Question: at which biaxial strain in the (001) plane does the volume per atom of TiAlCoCu (P4mm) reach 12.85 Å³, within 0.01 Å³? Calculations with PBEsol in GPAW answer it. Runs are available only at -0.8, 0, +0.8 and +1.6 %.

The search starts at 0 %. The result is 12.70 Å³. So far the value is too low. The search moves to +0.8 % because stretching a crystal usually gives it more volume. Result: 12.78 Å³. By a straight line through the last two results, the target lies near +1.50 %. So the next run is at +1.6 %. It gives 12.85 Å³. This meets the target of 12.85 Å³. No further runs.